## Setting the density of GaInSbAs (Pmm2) through the biaxial strain in the (001) plane

Using PBEsol in CP2K, I looked for the biaxial strain in the (001) plane that brings the density of GaInSbAs (Pmm2) to 5.358 g/cm³, to within 0.008 g/cm³. Keep in mind that we can run it at -1.5, -0.75, 0, +0.75 and +1.5 %, and at no other setting.

The first run was at -1.5 %, with a result of 5.517 g/cm³.

Up to now the value is too high. It is known that stretching a crystal usually lowers its density. Following that, the search moves on to -0.75 %, where the result is 5.475 g/cm³.

Going by a straight line through the last two points, the target should be reached near +1.34 %. The nearest available setting, +1.5 %, gave 5.356 g/cm³.

This result is close enough to 5.358 g/cm³, so no further runs are needed. The search took three runs in total.